The task is to find a crystal with an electron affinity of 4.52 eV, within 0.05 eV. There are 13 films that contain aluminium to choose from. We calculate them one by one with PBE in GPAW. The structures used here come from an earlier relaxation with PBEsol. The table shows the band gap for each candidate. These values come from earlier calculations.

```
candidate         crystal structure    film  band gap (eV)
Al2SbAs(11-20)                  R3m  10.5 Å            0.5
TaAlO4(010)                    Pbcn   5.6 Å            4.3
AlN(001)                  rock salt   4.0 Å            3.0
AlB3PN3(010)                     Cm   7.0 Å            0.9
Al3AsP2(010)                   Imm2  11.8 Å            1.0
AlGaSbAs(11-20)                P3m1   8.3 Å            1.0
GaAlAs2(010)                     Cm   8.0 Å            1.1
Al5As4P(100)                    I-4  17.8 Å            0.4
AlIn4Sb5(100)                  Imm2   6.9 Å            0.2
Al2AsP(11-20)                   R3m   7.9 Å            1.2
AlGa2In3P6(100)                  C2  18.0 Å            1.3
Al2GaAs2P(11-20)               P3m1   7.9 Å            1.1
AlGa2AsP2(010)                   Cm   3.9 Å            1.9
```

The band gap helps us here. In earlier results for films that contain aluminium, crystals with a larger band gap mostly had a smaller electron affinity.

1. Our first choice is Al2GaAs2P(11-20). The calculated electron affinity is 4.21 eV.
2. This is too low. So we pick a crystal with a smaller band gap: Al2SbAs(11-20), with 0.5 eV. It gives 4.49 eV.

This is the crystal we want. It took two runs to find it.